We want a crystal with a formation energy of −3.13 eV/atom, give or take 0.10 eV/atom, from a set of 11 crystals that contain tin. Each candidate gets its own HSE06 calculation in the unnamed plane-wave code.

Earlier calculations give the volume per atom for each candidate:

```
candidate	volume per atom (Å³)
Zr2TiSnO8 (Pmma)	11.99
InAu2Sn (P-6m2)	22.51
CuSn2 (fluorite)	22.46
GeSn3 (I-42d)	25.14
Li2SnF6 (P321)	11.67
Zn2Sn2SbP3 (C2)	24.77
ZnSnP2 (I-42d)	22.79
Si3Sn3N8 (Cc)	13.28
InSn (NiAs type)	29.05
SnPb4TeSe4 (R3m)	29.91
Zr3SnO8 (I-42m)	11.28
```

Earlier results for crystals that contain tin show that those with a larger volume per atom mostly have a higher formation energy. We use this to choose the next candidate. Candidate one is InAu2Sn, which gives −0.20 eV/atom. Since the result is too high, we turn to Zr3SnO8, which has a smaller volume per atom (11.28 Å³). It gives −3.06 eV/atom. That fits the target of −3.13 eV/atom. The crystal is found after two runs.